Among 13 crystals of three elements, the one with an effective electron mass of 0.316 mₑ, within 0.030 mₑ, was sought by calculating one candidate after another with LDA in VASP 6.6.1. For each candidate, the band gap is already known from previous calculations and is shown below.

| candidate | structure | band gap (eV) |
|---|---|---|
| LuAuO2 | P6_3/mmc | 2.4 |
| BaSr2O3 | Cmcm | 2.6 |
| Ga5As4P | I-4 | 0.8 |
| Al5AsP4 | R3m | 1.2 |
| CaLi6Cl8 | Fm-3m | 6.0 |
| NbAlO4 | Cmmm | 1.4 |
| LaYO3 | Cm | 3.2 |
| Sc3InO6 | Cm | 3.6 |
| MgGeS3 | R-3 | 0.8 |
| AlInO3 | P6_3/mmc | 2.5 |
| K2SnCl6 | Fm-3m | 2.1 |
| CsLaO2 | P4mm | 1.2 |
| WMoS4 | P-6m2 | 0.8 |

The choice of candidates was guided by a trend seen earlier for crystals of three elements: where the band gap is larger, the effective electron mass is mostly larger as well.

Starting with Ga5As4P, the calculation yields 0.046 mₑ. Being too low, the result leads to K2SnCl6, a candidate with a larger band gap of 2.1 eV. Its calculation gives 0.365 mₑ. The value is too high, which points to a crystal with a smaller band gap, and Al5AsP4, whose band gap is 1.2 eV, yields 0.318 mₑ. This crystal meets the target within the tolerance and ends the search.